# Dependence of the mean nearest-neighbour distance of TaC (rock salt) on the thickness of a film with (110) faces

The question here is which thickness of a film with (110) faces gives TaC (rock salt) a mean nearest-neighbour distance of 2.172 Å, within 0.003 Å. It is answered by a series of PBE calculations in VASP 6.6.1. Calculations are available only at the settings 6.3, 7.9, 9.5 and 11.1 Å.

At 7.9 Å, the first calculation yields 2.155 Å. The value is below the target, and one result alone does not indicate the direction to go. A second run at 11.1 Å gives 2.187 Å.

Because one of the runs at 7.9 Å and 11.1 Å is above the target and the other below it, the search continues at 9.5 Å, between them, where the result is 2.173 Å. Since this value is within the tolerance of the target value, no further runs are needed.